We search for the biaxial strain in the (0001) plane that brings the minimum direct gap of NaAlO2 (R-3m) to 8.713 eV ± 0.040 eV. All runs use GLLB-SC in GPAW. All structures had first been relaxed using PBE. The choice of setting is limited to -2.4, -1.2, 0, +1.2 and +2.4 %.

We start at 0 %. The result is 8.447 eV. The value is below the target. To find the direction, we run at +2.4 % and get 8.004 eV. Drawing a straight line through the last two results gives about -1.4 %. At -1.2 %, the nearest setting, the result is 8.598 eV. A straight line through the last two runs reaches the target at about -1.9 %. The nearest available setting is -2.4 %. It gives 8.734 eV. This is within the tolerance, so the search ends.